Calculations with LDA in GPAW are used to establish the thickness of a film with (110) faces that gives BaS (rock salt) a minimum direct gap of 2.4 eV, to within 0.1 eV. Runs are limited to the following settings: 4.4, 8.9, 13.3 and 17.8 Å.

The search is begun at 13.3 Å, where 1.8 eV is found. Too low a value is obtained, and with one run alone the direction cannot be judged. A second run at 17.8 Å gives 1.6 eV. Since the last step increased the distance to the target, the search is turned to 4.4 Å, where 2.4 eV is obtained. With this result inside the tolerance, the search is complete after three runs.